### Adjustment of the mean nearest-neighbour distance of Si4Ge3Sn4C5 (Pm) by variation of the biaxial strain in the (100) plane

It is to be determined at which biaxial strain in the (100) plane a mean nearest-neighbour distance of 2.068 Å ± 0.001 Å is obtained for Si4Ge3Sn4C5 (Pm). PBEsol calculations are run in the unnamed plane-wave code for this. Runs may be carried out at -2.25, -1.5, -0.75 and 0 %, and at no other settings.

At −2.25 %, a value of 2.056 Å is found in the first run.

Because stretching a crystal usually moves its atoms apart, a value that is too low indicates on which side the next setting should lie. The setting −1.5 % was taken and yielded 2.062 Å.

The linear estimate from the last two runs is about −0.75 %. At −0.75 %, the closest setting available, 2.069 Å is obtained.

With this, the target of 2.068 Å is met within the tolerance, and the search is ended.